Which of 12 crystals of space group C2/m has a density of states near the Fermi level of 0.521 states/eV per atom, to within 0.020 states/eV per atom? I answer it with TPSS in VASP 6.6.1, one candidate after another. The structures come from an earlier relaxation with r2SCAN, not with the method used here.

For each candidate, the mean atomic mass is already known. The table gives it.

```
candidate  mean atomic mass (u)
Ti2W3Si4                  84.40
NaSb2                     88.84
MgHf4Pt                  155.56
In2Ni3Bi2                117.67
Ta2Nb3N5                  71.07
VW2Si6                    65.24
In2Co3Bi2                117.77
Nb2CN                     52.96
Ta2CN                     96.98
TiTaC2                    63.21
HfTi3C4                   46.27
HfTa3C4                   96.17
```

For crystals of space group C2/m, earlier results show the mean atomic mass and the density of states near the Fermi level mostly rising together. I use this to pick the next candidate.

The first candidate is HfTi3C4, with a density of states near the Fermi level of 0.145 states/eV per atom. The value is too low. Next is In2Ni3Bi2, with a higher mean atomic mass of 117.67 u, and it gives 0.519 states/eV per atom. This meets the target 0.521 states/eV per atom within the tolerance, and the search ends with this crystal.